Among 13 crystals that contain yttrium, we want one whose band gap comes to 2.715 eV, within 0.200 eV. Calculations run one candidate at a time with vdW-DF-cx in SIESTA.

Earlier calculations give the mean nearest-neighbour distance of each candidate, listed below.

```
candidate          mean nearest-neighbour distance (Å)
YPbPTe (P4/mmm)                                  3.036
YAlO3 (I4/mcm)                                   1.971
La3YI4O4 (I4mm)                                  2.675
Y2AsPO8 (I-4m2)                                  1.753
Y2O3 (P2_1/m)                                    2.252
LaYScAlO6 (R3)                                   2.029
YRu3Si2 (P6/mmm)                                 2.550
LaYAl2O6 (R32)                                   1.994
YAlO3 (R32)                                      2.018
LaYC2I2 (Cm)                                     2.314
YIn3 (Cu3Au type)                                3.244
YPt3 (Cu3Au type)                                2.882
YBr (P-3m1)                                      2.898
```

Earlier results for crystals that contain yttrium show that those with a larger mean nearest-neighbour distance mostly have a smaller band gap, which helps choose where to look next.

The first candidate is YPbPTe, and its band gap comes out as 0.000 eV. Below the target. LaYC2I2 has a smaller mean nearest-neighbour distance, 2.314 Å, and gives 0.000 eV. Too low a value calls for a smaller mean nearest-neighbour distance. The candidate Y2AsPO8, with 1.753 Å, is calculated next and gives 3.897 eV. Following a straight line through the two latest results, we aim for a mean nearest-neighbour distance of about 1.923 Å. That points to YAlO3 (I4/mcm) (1.971 Å), which gives 3.612 eV. The result is too high, so the next mean nearest-neighbour distance should be larger. Y2O3 has 2.252 Å. It gives 2.722 eV. This crystal meets the requirement, which finishes the search after five runs.